Calculations with r2SCAN, performed in VASP, are used to determine the strain along [110] under uniaxial stress at which the volume per atom of ZnSe (zinc blende) equals 23.12 Å³ to within 0.02 Å³. Within this study, a crystal can be evaluated at 0, +1.5, +3 and +4.5 % only.

The search begins at 0 %, where the result is 22.72 Å³. The result up to this point is too low. Given that stretching a crystal usually gives it more volume, the setting +3 % is examined next. It gives 22.98 Å³. The last two results, joined by a straight line, point to about +4.6 %. Calculation at the nearest available setting, +4.5 %, returns 23.11 Å³. This is within the tolerance around the target, and no further runs are needed. The search required three runs in total.